This section records a search among 12 crystals of two elements for one with a band gap of 4.18 eV, within 0.20 eV. Each candidate was calculated in turn with PBE0@PBE in GPAW 26.7.0. All calculations start from structures that I relaxed earlier with PBEsol. I already had the mean atomic mass for each candidate, as given below.

| candidate | mean atomic mass (u) |
|---|---|
| SiO2 (C2/c) | 20.0 |
| Li3Sb (P6_3/mmc) | 35.6 |
| BaSe2 (I4/mmm) | 98.4 |
| BaO (rock salt) | 76.7 |
| GeO2 (Pbcn) | 34.9 |
| Sn3N4 (P6_3/m) | 58.9 |
| Y2O3 (R-3c) | 45.2 |
| Ta2O5 (I4/mmm) | 63.1 |
| AlN (zinc blende) | 20.5 |
| La2O3 (P-3m1) | 65.2 |
| ZnTe (P6_3mc) | 96.5 |
| SO2 (P4_12_12) | 21.4 |

For crystals of two elements, earlier results indicate that a higher mean atomic mass mostly goes with a smaller value of band gap, and I chose the candidates with this in mind. My first calculation was for BaSe2. The result is 2.60 eV. The result lies below the target, so the next candidate was BaO, with a lower mean atomic mass of 76.7 u. Its result is 4.09 eV. This crystal is the one I was looking for.